Finding the strain along [1-100] under uniaxial stress that gives Ca3AsPO8 (R3m) the wanted density

I want to know at which strain along [1-100] under uniaxial stress the density of Ca3AsPO8 (R3m) comes to 3.75 g/cm³, within 0.01 g/cm³. To find out, I run PBEsol calculations in Quantum ESPRESSO 7.5. The settings at which I am able to carry out runs are -2.4, -1.2, 0, +1.2 and +2.4 %.

The first run, at +2.4 %, gives 3.72 g/cm³.

My result is too low at this point. Since stretching a crystal usually lowers its density, the next setting should be +1.2 %. It gives 3.75 g/cm³. I have reached the target of 3.75 g/cm³: +1.2 % gives 3.75 g/cm³, and the search needed two runs.